### Finding a crystal with a chosen band gap among crystals that contain indium

We have 11 crystals that contain indium and want the one whose band gap is 0.85 eV, give or take 0.07 eV. Each candidate is calculated separately with PBE+D3 in GPAW. Before these calculations, the structures had been relaxed with a different method, LDA. The table below gives the known mean atomic mass of each candidate.

```
candidate          mean atomic mass (u)
In4Sb2AsP (Aem2)                    101
GaIn2P3 (Cm)                         65
InAgAsI (R3m)                       106
GaIn2P3 (Cc)                         65
InTlSe2 (I4/mcm)                    119
AlGaIn2O6 (Cm)                       42
Al2InAsN2 (I-4m2)                    45
InP (zinc blende)                    73
In2Au2Se3S (C2)                     112
In4Sb2AsP (I-4)                     101
Li2In2Se3S (C2)                      64
```

A rule of thumb from earlier work on crystals that contain indium: where the mean atomic mass is higher, the band gap is mostly smaller. This guides the choice here.

The calculation for InTlSe2, the first candidate, gives 0.00 eV.

To bring the value up, the next candidate needs a lower mean atomic mass. That is In4Sb2AsP (Aem2), with 101 u, which gives 0.00 eV.

The result is below the target, so I moved to a crystal with a lower mean atomic mass, namely InP (73 u). That gives 0.87 eV.

With 0.87 eV, InP is close enough to 0.85 eV. The search needed three runs.